## Matching a target maximum zone-centre phonon frequency without LO shift within a set of crystals of two elements

Out of 13 crystals of two elements, which one has a maximum zone-centre phonon frequency without LO shift of 257.5 cm⁻¹, to within 10.0 cm⁻¹? I calculated the candidates one by one with LDA in CP2K.

Here is the mean nearest-neighbour distance for each candidate, taken from earlier calculations:

| candidate | structure | mean nearest-neighbour distance (Å) |
|---|---|---|
| SiGe3 | P-3m1 | 2.3870 |
| Ni3Sn4 | C2/m | 2.5416 |
| In3Te4 | Fd-3m | 2.8689 |
| MnGa | P4/mmm | 2.5781 |
| BN | P-6m2 | 1.4377 |
| Al3Co | P4/mmm | 2.4934 |
| Si5Ge | P3m1 | 2.3376 |
| Si3Sb4 | P6_3/m | 2.6014 |
| Si2Sn | Imm2 | 2.4092 |
| Si3Ge | Pmc2_1 | 2.3377 |
| ZrC | rock salt | 2.3171 |
| ZrSe2 | CdI2 type | 2.6574 |
| SiGe5 | P-3m1 | 2.3949 |

For crystals of two elements, earlier results show that those with a larger mean nearest-neighbour distance mostly have a lower maximum zone-centre phonon frequency without LO shift. That helps decide which candidate to try next.

For the first calculation I took Al3Co. The result is 322.7 cm⁻¹. That is too high, so the next candidate should have a larger mean nearest-neighbour distance: MnGa, with 2.5781 Å. It gives 282.7 cm⁻¹. The value is above the target. A crystal with a larger mean nearest-neighbour distance is needed, so I took Si3Sb4 (mean nearest-neighbour distance of 2.6014 Å), and it gives 344.3 cm⁻¹. For Si3Sb4 the result moved away from the target, which shows that the mean nearest-neighbour distance alone is not a reliable guide. Since the result is too high, I moved to a crystal with a larger mean nearest-neighbour distance, namely ZrSe2 (2.6574 Å), which gives 255.6 cm⁻¹. With this result the crystal counts as a match for 257.5 cm⁻¹, and no further candidates need to be checked.